Finding the biaxial strain in the (001) plane for a target density in ScAlN2 (P4/mmm)

Calculations with PET-MAD-S 1.6+D3(BJ) in UPET 0.3.1 are used to find a suitable biaxial strain in the (001) plane for ScAlN2 (P4/mmm). The target is a density of 4.003 g/cm³. The tolerance is 0.010 g/cm³. Calculations are restricted to the settings 0, +1.2, +2.4 and +3.6 %.

At +2.4 %, the first run gives 4.078 g/cm³.

The current value is too high. It is known that stretching a crystal usually lowers its density. The search therefore moves to +3.6 %, which gives 4.009 g/cm³.

This meets the tolerance. The workflow ends the search.